Screening crystals that contain cadmium for a set effective electron mass

We search 9 crystals that contain cadmium for an effective electron mass of 0.166 mₑ, allowing 0.005 mₑ either way. One candidate at a time, the effective electron mass is calculated with HSE06 in VASP. From earlier calculations, we already know the band gap of each candidate. The table below lists these values.

```
candidate            band gap (eV)
Cd2SiSnP4 (I-4)               2.02
GaCd2AuS4 (I-42m)             1.45
ZnInCdCuS4 (I-4)              1.81
AlCd2CuTe4 (I-42m)            1.79
MgCdSe2 (P-4m2)               2.45
AlCdCuHgSe4 (I-4)             1.21
Li2CdSnS4 (I-42m)             3.05
HfCd2Cu4SnS8 (Amm2)           1.70
CdGeAs2 (I-42d)               0.48
```

Earlier results show that, for crystals that contain cadmium, the effective electron mass is mostly larger where the band gap is larger. This is the rule we use to pick candidates. We begin with AlCdCuHgSe4, which gives 0.112 mₑ. That is too low, so next we take a crystal with a larger band gap: AlCd2CuTe4, whose band gap is 1.79 eV. It gives 0.121 mₑ. We are too low, which points to a crystal with a larger band gap. With 2.45 eV, MgCdSe2 fits, and it gives 0.166 mₑ. That makes this crystal the one we wanted, and the search is done.